The task is to find the biaxial strain in the (001) plane at which the strain normal to the plane of AlFe (CsCl type) reaches -1.1 %, within 0.2 %. This is determined by calculations with CHGNet 0.3.0 in the chgnet package. Calculations are available only at the following settings: -2, -1, +1 and +2 %.

At -2 %, the calculated value is 2.7 %.

The current result is too high. Since a crystal that is stretched in a plane usually gets thinner across it, the next run uses +1 %, on the side this indicates. It gives -1.2 %. This is within the tolerance, and the search ends.